The aim is to find the pressure at which SiO2 (rutile) has a minimum direct gap of 5.38 eV, to within 0.03 eV. The runs use PBEsol in GPAW 26.7.0. Only the settings 0, 3, 6, 9 and 12 GPa are available, so the search is limited to these values.

Run one is at 0 GPa. It gives 5.17 eV.
The value from the first run, made at the extreme setting, is too low. With only one direction left, we take 3 GPa next. The result is 5.32 eV.
The last step went the right way but not far enough, so we go further, to 6 GPa. It gives 5.47 eV.
Between the neighbouring settings 3 GPa and 6 GPa lies the target of 5.38 eV, and neither result is within the tolerance. The nearest is 3 GPa, at 5.32 eV. Linear interpolation between the two results places the target at roughly 4.2 GPa.